# Finding the biaxial strain in the (001) plane that gives WMo3 (P4/mmm) a target density

This search asks at which biaxial strain in the (001) plane the density of WMo3 (P4/mmm) reaches 12.32 g/cm³, within 0.02 g/cm³. EAM calculations in LAMMPS answer it. Runs exist only at the following settings: -0.75, 0, +0.75 and +1.5 %.

We start at 0 % and obtain 12.43 g/cm³.

The current value is too high, and stretching a crystal usually lowers its density. The search therefore continues with +0.75 %, where it finds 12.32 g/cm³. This value falls within the tolerance of the target, so the search ends here after two runs.